The aim is to identify, among 10 crystals that contain fluorine, a crystal whose density is 3.8 g/cm³ to within 0.1 g/cm³. Candidates are calculated one after another with r2SCAN using VASP. The mean atomic mass, known for all candidates, is given in the table below.

\begin{tabular}{lrr}
\hline
candidate & structure & mean atomic mass (u) \\
\hline
Ba2NF & R-3m & 76.9 \\
KClF4 & I4/mcm & 25.1 \\
FeSbO2F2 & C2/c & 41.3 \\
BaMgI2F2 & Cm & 75.6 \\
TiSF2 & P4/mmm & 29.5 \\
CsRb2ScF6 & I4/m & 46.3 \\
CrF2 & P2\_1/c & 30.0 \\
Sr2Cu2SeOF2 & P4mm & 54.4 \\
Na2CrNiF7 & Imma & 26.3 \\
CaHgF4 & P4/nmm & 52.8 \\
\hline
\end{tabular}

The search draws on a tendency seen in earlier results for crystals that contain fluorine, where those with a higher mean atomic mass mostly also have a higher density.

The search starts with Sr2Cu2SeOF2, which gives 5.7 g/cm³. To bring the result down, a crystal with a lower mean atomic mass is chosen, namely Na2CrNiF7 at 26.3 u, and it yields 3.6 g/cm³. A linear estimate from the last two results places the target near a mean atomic mass of 29.0 u. The closest remaining candidate is TiSF2, at 29.5 u, which yields 2.8 g/cm³. The result for TiSF2 moved away from the target, contrary to the rule of thumb. The mean atomic mass therefore does not determine the outcome alone. Since the result is below target, CsRb2ScF6 is chosen for its higher mean atomic mass of 46.3 u. It gives 3.8 g/cm³. The search therefore ends with this crystal, having required four runs in total.